Here the aim is to adjust the biaxial strain in the (010) plane until the band gap of B5P3N2 (Imm2) comes within 0.009 eV of 0.857 eV. Each run is a calculation with r2SCAN in Quantum ESPRESSO. Before these calculations were made, the structures were relaxed with PBE. In the present case, a calculation can be run at 0, +1, +2 and +3 % only.

A first calculation is made at 0 %. The result is 0.766 eV.

With the first run at an end of the range and its result too low, the remaining candidates lie on one side. +1 % is run next and gives 0.851 eV.

This lies within the tolerance, and we stop the search at this point.